For CdS (zinc blende), we search for the thickness of a film with (110) faces that gives an electron affinity of 4.435 eV within 0.030 eV. The runs use PBEsol in GPAW. Calculations are available only at 6.2, 10.3, 14.4 and 18.6 Å.

A first run at 14.4 Å yields 4.589 eV.

The result is too high. To find the direction, we run at 6.2 Å and obtain 4.145 eV.

The target lies between the results at 6.2 Å and 14.4 Å. The next run, at 10.3 Å, gives 4.430 eV.

This value is close enough to 4.435 eV. The search is complete after three runs.

The table below lists all runs in the order in which they were made.

```
thickness (Å)  electron affinity (eV)
14.4                            4.589
6.2                             4.145
10.3                            4.430
```